Among 12 films that contain cadmium, find one with an ionisation energy of 3.7 eV (tolerance 0.1 eV). Calculations: r2SCAN in VASP 6.6.1, one candidate per run. Earlier calculations give the mean nearest-neighbour distance of each candidate:

\begin{tabular}{lrrr}
\hline
candidate & crystal structure & film & mean nearest-neighbour distance (Å) \\
\hline
MgCdSeS(11-20) & P3m1 & 10.4 Å & 2.482 \\
BaCd2P2(10-11) & P-3m1 & 6.9 Å & 2.725 \\
Cd2HgTe2S(010) & Imm2 & 8.9 Å & 2.657 \\
CaCd2C3N6(010) & C2/m & 16.0 Å & 1.509 \\
MgCd2Te2Se(11-20) & P3m1 & 4.5 Å & 2.645 \\
ZnCdTe2(11-20) & P3m1 & 4.4 Å & 2.621 \\
ZnBeCdSe3(11-20) & P3m1 & 4.0 Å & 2.299 \\
Cd4TeSeS2(010) & Cm & 8.6 Å & 2.554 \\
CdPbSeS(11-20) & P3m1 & 4.1 Å & 2.700 \\
CdHgTeS(11-20) & R3m & 6.7 Å & 2.590 \\
CdSnAs2(110) & I-42d & 6.5 Å & 2.598 \\
CdZnS2(11-20) & R3m & 7.9 Å & 2.339 \\
\hline
\end{tabular}

For films that contain cadmium, previous calculations show mean nearest-neighbour distance and ionisation energy mostly moving in opposite directions: a larger mean nearest-neighbour distance, a lower ionisation energy. The choice follows from that.

Starting with MgCdSeS(11-20): 6.2 eV.

Too high. A larger mean nearest-neighbour distance should help, so BaCd2P2(10-11) (2.725 Å) comes next and yields 3.7 eV.

So this one matches 3.7 eV, and the search ends here.